The task is to find, among 8 crystals of space group P-6m2, one with a minimum direct gap of 0.732 eV, within 0.060 eV. Candidates are calculated one by one with rSCAN in VASP.

Each candidate's mean atomic mass is already available. The table shows it:

```
candidate	mean atomic mass (u)
BaLiBi	118
KSr2AsI2	91
NaSr2AsI2	88
CsSr2AsI2	106
GaInBi2O6	70
RbSr2AsI2	98
Mg2ScSe3F	50
Sc2GaInO6	37
```

We rely on a trend seen in crystals of space group P-6m2. There, the minimum direct gap is mostly smaller when the mean atomic mass is higher. The trend applies only to crystals of space group P-6m2. For the first candidate, NaSr2AsI2, the minimum direct gap is 1.280 eV. Since the result is too high, the next choice is CsSr2AsI2, with a higher mean atomic mass of 106 u. The calculation gives 0.830 eV. A linear estimate from the last two results points to a mean atomic mass of about 110 u. The closest candidate left is BaLiBi, with 118 u. Its result is 0.706 eV. Its result lies within the tolerance of the target value, 0.732 eV. This crystal is the one sought.